The question here is which pressure brings the band gap of AlAgTe2 (I-42d) to 1.80 eV within 0.02 eV, and we address it with r2SCAN in VASP 6.6.1. Runs were possible at 0, 1.5, 3 and 4.5 GPa and at no other settings, which limits the question to these points.

We begin at 0 GPa, which yields 1.68 eV. With the first run at a limit of the range and its value too low, the search could move in one direction only. It turned next to 3 GPa, and the result was 1.92 eV. The straight line through the two latest points crosses the target at about 1.5 GPa, and the nearest available setting, 1.5 GPa, yields 1.81 eV. The search ends at 1.5 GPa, where the result of 1.81 eV meets the target of 1.80 eV, after three runs.